**Screening of crystals that contain copper for Fermi velocity**

The aim is to find, among 9 crystals that contain copper, one with a Fermi velocity of 7.09 ×10⁵ m/s to within 0.20 ×10⁵ m/s. Candidates are calculated one after another using SCAN in VASP. Known from earlier calculations, the volume per atom of the candidates is as follows.

```
candidate  structure  volume per atom (Å³)
CuRh         WC type                12.689
CuPt2         I4/mmm                13.660
CoNiCu          I4mm                10.739
TaAl2Cu       P4/mmm                14.433
TiAlCoCu        P4mm                12.585
Co2NiCu       I4/mmm                10.742
TiCu         WC type                14.008
InCu2Ag        P-3m1                15.858
YCu        CsCl type                20.459
```

Earlier results for crystals that contain copper show that those with a larger volume per atom mostly have a higher Fermi velocity, and this guides the choice.

The search starts with CoNiCu, whose Fermi velocity is found to be 3.96 ×10⁵ m/s. Too low a result leads to TaAl2Cu, a candidate with a larger volume per atom (14.433 Å³). The calculation gives 6.68 ×10⁵ m/s. A straight line through the last two results places the target at a volume per atom of about 14.990 Å³. Of the remaining candidates, InCu2Ag comes closest (15.858 Å³), and it gives 9.94 ×10⁵ m/s. The search ended without a match. Based on the results gathered and the rule that guided the search, the wanted crystal was expected to have a volume per atom between 14.433 Å³ and 15.858 Å³, yet none of the untried candidates fell within that range. The closest result was that of TaAl2Cu, at 6.68 ×10⁵ m/s.